Calculations with PBEsol, performed in Quantum ESPRESSO, were used to establish at which share of Sr replaced by Ca the bulk modulus of SrO (rock salt) came to 103.0 GPa within a tolerance of 1.0 GPa. No settings other than 0, 25, 50, 75 and 100 % could be used for the runs.

The initial setting was 25 %, for which 98.3 GPa was obtained.

This was lower than the target. A single result did not show in which direction to move, so the calculation was repeated at 75 %, which gave 108.8 GPa.

Drawing a straight line through the two most recent results gave an estimate of about 47 %. At 50 %, the nearest setting available, the value was 103.1 GPa.

The value was within the tolerance, so the search concluded after three runs.

All runs from the preceding account are collected in the table below, in chronological order.

| share replaced (%) | bulk modulus (GPa) |
|---|---|
| 25 | 98.3 |
| 75 | 108.8 |
| 50 | 103.1 |